### Matching a target electronic permittivity within a set of crystals that contain fluorine

The task is to find, among 9 crystals that contain fluorine, a crystal with an electronic permittivity of 5.35 within 0.10. We calculate one candidate after another with PBE+D3(BJ), using Quantum ESPRESSO.

Earlier calculations give the minimum direct gap of each candidate, as listed below.

| candidate | structure | minimum direct gap (eV) |
|---|---|---|
| AsF5 | I4/m | 3.8 |
| CaF2 | fluorite | 7.5 |
| LiAsNF | R3m | 2.4 |
| Na2MgF4 | I4/mmm | 6.0 |
| MgB2F8 | P-3m1 | 8.3 |
| AlOF | Pmmn | 5.5 |
| CdF2 | fluorite | 3.5 |
| BiTeF | P6_3mc | 1.4 |
| SnF4 | I4/mmm | 3.3 |

For crystals that contain fluorine, earlier results link a larger minimum direct gap to a lower electronic permittivity in most cases, and this guides the choice. We start with AsF5, whose electronic permittivity comes out at 2.14. With the result below the target, we turn to a smaller minimum direct gap. The candidate BiTeF has a minimum direct gap of 1.4 eV and gives 9.72. From a linear estimate based on the last two results, we expect the target near a minimum direct gap of 2.8 eV. The nearest remaining candidate is LiAsNF, at 2.4 eV, which yields 5.30. This matches 5.35 within the tolerance, so the search ends here after three runs.